It was to be determined at which strain along [100] under uniaxial stress the volume per atom of PbSbS2Br (C2/m) comes to 27.988 Å³ within 0.020 Å³. Calculations were performed with SIESTA at the WC level. For this search, computations are limited to the settings -1, 0, +1 and +2 %.

Initially, 0 % was used, and 28.083 Å³ was obtained. So far the result is too high. It is known that stretching a crystal usually gives it more volume. Accordingly, -1 % is chosen as the next setting, and 27.982 Å³ is obtained. The target of 27.988 Å³ is thus met within the tolerance, and the search is ended after two runs.